## Matching a set band gap within crystals that contain gallium

Using PBE0 in VASP, the band gap is calculated candidate by candidate until one of the 15 crystals that contain gallium comes within 0.200 eV of 5.532 eV. Before these calculations, the crystal structures had been relaxed with PBE. The mean atomic mass is already known for every candidate and is listed below.

```
candidate   structure  mean atomic mass (u)
AlGaO3             Cm                 28.94
ScGaN2           R-3m                 35.67
GaIn5N6          P3m1                 60.66
ScGaN2           P3m1                 35.67
Sc2AlGaN4         P-1                 30.33
GaN          wurtzite                 41.87
ScGa2BP4           Pm                 39.89
Sc2GaInN4        Cmmm                 41.31
GaIn2BiO6          R3                 60.43
Al3GaSb4         P3m1                 79.71
ScGaO3            R3c                 32.54
Al5GaAs2P4         Pm                 39.86
GaAs         wurtzite                 72.32
AlGaInP3         P3m1                 50.74
Sc3GaN4         Pm-3m                 32.58
```

Among crystals that contain gallium, a higher mean atomic mass has mostly gone with a smaller band gap in earlier results, and the search uses this as a guide. For GaAs, the first candidate, the result is 1.660 eV. The result falls short of the target. Moving to a lower mean atomic mass, the next candidate is Sc2AlGaN4 (30.33 u), which gives 2.942 eV. That is too low, so a crystal with a lower mean atomic mass comes next: AlGaO3, with 28.94 u. It gives 5.553 eV. The search ends here, since this crystal meets the target of 5.532 eV.